The task is to find which of 12 crystals that contain arsenic has a maximum zone-centre phonon frequency without LO shift of 135.6 cm⁻¹, within 8.0 cm⁻¹. The maximum zone-centre phonon frequency without LO shift is calculated for one candidate at a time, with PBE+D3(BJ) in CP2K 2026.2.

The following table gives the mean nearest-neighbour distance of every candidate, as found in earlier calculations.

```
candidate       structure  mean nearest-neighbour distance (Å)
Al2AsP              P-4m2                                2.395
Al2SbAs              P3m1                                2.519
In2AsN              P-4m2                                2.344
LiAlPbAs2            Pmmm                                2.633
In2AsP                R3m                                2.586
Al2SbAs               R3m                                2.516
Ga2In2Bi3As           R3m                                2.729
Al4Sb2AsP              Cm                                2.470
B2SbAs              P-4m2                                2.139
ZnInAs       half-Heusler                                2.841
GaAlAs2               R3m                                2.456
AlGa2As3             P3m1                                2.462
```

Since earlier results for crystals that contain arsenic show that a larger mean nearest-neighbour distance mostly comes with a lower maximum zone-centre phonon frequency without LO shift, we choose the next candidate with this in mind.

Beginning with Ga2In2Bi3As, we find a maximum zone-centre phonon frequency without LO shift of 223.0 cm⁻¹.

The result is too high, so we pick ZnInAs, which has a larger mean nearest-neighbour distance of 2.841 Å. Its calculation gives 136.2 cm⁻¹.

This crystal satisfies the target of 135.6 cm⁻¹, which ends the search.